### A target mean nearest-neighbour distance among crystals of space group P31m

Among 10 crystals of space group P31m, we look for a mean nearest-neighbour distance of 2.0596 Å, within 0.0300 Å. Calculations with MACE-MPA-0 in MACE handle one candidate at a time. Each candidate comes with a known mean atomic mass:

| candidate | mean atomic mass (u) |
|---|---|
| NiBi2 | 159 |
| MgZn2O3 | 34 |
| PtBi2 | 204 |
| Si5Ge4Sn3 | 66 |
| Zn5CdO6 | 45 |
| Al3GaIn2P6 | 47 |
| ZrAlN | 44 |
| Si9GeSn2 | 47 |
| B6AsP2N3 | 20 |
| PdBi2 | 175 |

Earlier results for crystals of space group P31m show a pattern. Those with a higher mean atomic mass mostly have a larger mean nearest-neighbour distance. That helps steer the search.

The search opens with NiBi2. Its mean nearest-neighbour distance is 2.6752 Å. The result is too high. The next pick is Al3GaIn2P6, with a lower mean atomic mass of 47 u. It returns 2.4101 Å. This is above the target. A candidate with a lower mean atomic mass should help, and B6AsP2N3 has one, at 20 u. Its result is 1.7066 Å. A linear estimate from the last two results points to a mean atomic mass near 34 u. The closest remaining candidate is MgZn2O3, with 34 u. Its result is 1.9950 Å. By a linear estimate, the target sits at a mean atomic mass of about 37 u. The best match left is ZrAlN, whose mean atomic mass is 44 u. The calculation gives 2.1218 Å. Here the search comes to an end. The results and the guiding rule suggest that the mean atomic mass of the wanted crystal lies between 34 u and 44 u. Every untried candidate lies outside that range. The best result, 2.1218 Å, belonged to ZrAlN. That closes the search after five runs.